## Selecting from crystals of space group F-43m that contain platinum by heat capacity at 300 K

Which of 9 crystals of space group F-43m that contain platinum has a heat capacity at 300 K within 0.10 J/(K·mol of atoms) of 22.38 J/(K·mol of atoms)? Candidates are calculated one by one with PBEsol in VASP 6.6.1.

The mean atomic mass is already known for every candidate and is listed below.

\begin{tabular}{lr}
\hline
candidate & mean atomic mass (u) \\
\hline
Li2InPt & 80.95 \\
LiZnPtSn & 96.53 \\
Li2PtSb & 82.68 \\
Li2AlPt & 58.99 \\
Li2GaPt & 69.67 \\
LiMgPtSn & 86.26 \\
TiAlCuPt & 83.37 \\
LiAgPtSn & 107.15 \\
Be5Pt & 40.02 \\
\hline
\end{tabular}

The choice is guided by earlier results for crystals of space group F-43m that contain platinum: a higher heat capacity at 300 K is mostly found where the mean atomic mass is higher. The first calculation, for Li2AlPt, yields a heat capacity at 300 K of 21.73 J/(K·mol of atoms). The value falls short of the target, so the search moves to a higher mean atomic mass. Li2GaPt, at 69.67 u, gives 22.44 J/(K·mol of atoms). This crystal meets the target, which ends the search.